At which share of Cl replaced by Br does the band gap of Ca2AsCl (P3m1) come to 1.98 eV, within 0.01 eV? We answer this with PBE calculations in SIESTA. Runs are available at 0, 33.3, 66.7 and 100 % and at no other setting.

We start at 100 % and obtain 2.06 eV. The opening run at the edge of the range returns a value above the target. That leaves settings on one side only, and 33.3 % comes next, with a result of 2.02 eV. Since the last step goes the right way but stops short, we move on to 0 % and get 1.98 eV. This falls inside the tolerance, and no further run is needed.